The task is to find the share of C replaced by Ge at which SnC (zinc blende) has a lattice parameter a of 5.380 Å, give or take 0.060 Å. We use PBE in GPAW and try one setting after another. Only 0, 25, 50, 75 and 100 % are available as settings for the runs, and any answer must be chosen from among them.

Our first calculation, at 50 %, yields 5.646 Å. That lies above the target, and one run alone cannot tell us the direction. A second run at 25 % gives 5.367 Å. This is close enough to 5.380 Å to count as a match, so no further runs are needed. In total we made two runs. For a more precise answer, interpolation between the runs puts exactly 5.380 Å at about 26.2 %.